We want to know the biaxial strain in the (100) plane at which WMo (Cmmm) has a volume per atom of 15.573 Å³, to within 0.030 Å³. The runs below were done with EAM in LAMMPS 22 Jul 2025. Results can be looked up for the settings -3, -2, -1 and 0 %, but not for any intermediate setting.

At -3 %, the first run gives 15.224 Å³.

The value so far is too low. Since stretching a crystal usually gives it more volume, the next run moves to -2 %, which gives 15.395 Å³.

A straight line through the two latest points meets the target at roughly -1.0 %, so the next run is at the nearest available setting, -1 %. It yields 15.577 Å³.

This is within the tolerance, so the search stops here.

The following table gathers the runs discussed above and keeps the order in which they were made.

\begin{tabular}{lr}
\hline
strain (\%) & volume per atom (Å³) \\
\hline
-3 & 15.224 \\
-2 & 15.395 \\
-1 & 15.577 \\
\hline
\end{tabular}